Tuning the density of states at the Fermi level of TiTa (Cmmm) by strain along [100] under uniaxial stress

Using the unnamed code with PBEsol, runs at several values of the strain along [100] under uniaxial stress are made until the density of states at the Fermi level of TiTa (Cmmm) is within 0.01 states/eV per atom of 1.71 states/eV per atom. Runs are available only at the following settings: -2.4, -1.6, -0.8 and 0 %.

The first run, at 0 %, gives 1.73 states/eV per atom. A first run at the edge of the range gave too high a value. There is nothing further out to try, so the search moves inward to -1.6 %, which yields 1.68 states/eV per atom. A straight line through the last two runs reaches the target at about -0.64 %. The nearest available setting is -0.8 %, which gives 1.71 states/eV per atom. This result is close enough to the target of 1.71 states/eV per atom, and the search stops after three runs.

For reference, here are all the runs described above, in the order they were carried out.

\begin{tabular}{lr}
\hline
strain (\%) & DOS at the Fermi level (states/eV per atom) \\
\hline
0 & 1.73 \\
-1.6 & 1.68 \\
-0.8 & 1.71 \\
\hline
\end{tabular}